Finding the biaxial strain in the (001) plane that gives ZrTiO4 (I-4m2) a target volume per atom

Using PBE in SIESTA, the biaxial strain in the (001) plane was adjusted from run to run to bring the volume per atom of ZrTiO4 (I-4m2) to 13.09 Å³, within 0.01 Å³. The available settings are limited to -3, -2, -1 and 0 %.

At 0 %, the starting point, the result is 13.17 Å³. It is known that stretching a crystal usually gives it more volume. As the value at this point was too high, -1 % was chosen next and returned 13.09 Å³. As this is close enough to the target of 13.09 Å³, no further runs were needed.